At what biaxial strain in the (001) plane does the density of Au2BrCl (I4_1md) reach 7.28 g/cm³, within 0.01 g/cm³? We answer this with PBE calculations in Quantum ESPRESSO 7.5. Runs are limited to -3.6, -2.4, -1.2 and 0 %, and no intermediate settings are available.

We begin at 0 %, which gives 6.99 g/cm³. So far the value is too low. It is known that stretching a crystal usually lowers its density. The search therefore moves to −1.2 %, which gives 7.10 g/cm³. Drawing a straight line through the two most recent points gives about −3.2 % for the target. The closest setting we can use is −3.6 %, and it yields 7.28 g/cm³. The deviation from the target is now within the tolerance. In all, three runs were made.